Identifying a crystal of suitable cohesive energy among crystals of two elements

Which of 10 crystals of two elements has a cohesive energy of 2.5 eV/atom, within 0.1 eV/atom? The cohesive energy is calculated with PBE0 in the unnamed plane-wave code for one candidate at a time.

Each candidate's mean atomic mass is known in advance and appears in the following table.

| candidate | structure | mean atomic mass (u) |
|---|---|---|
| Rb2S | antifluorite | 68 |
| Li2Te | antifluorite | 47 |
| AlB2 | AlB2 type | 16 |
| TeO2 | Pbca | 53 |
| SrF2 | fluorite | 42 |
| SiF4 | I-43m | 21 |
| Li2O | antifluorite | 10 |
| Li2S | antifluorite | 15 |
| Na2Te | antifluorite | 58 |
| HgF2 | fluorite | 80 |

Within crystals of two elements, earlier results link a higher mean atomic mass to a smaller value of cohesive energy in most cases. The candidates are chosen accordingly.

The search starts with HgF2, whose cohesive energy comes out as 2.1 eV/atom. To raise the value, the next candidate is Rb2S, with a lower mean atomic mass of 68 u. Its result is 2.5 eV/atom. With this result the search for a crystal matching 2.5 eV/atom is complete.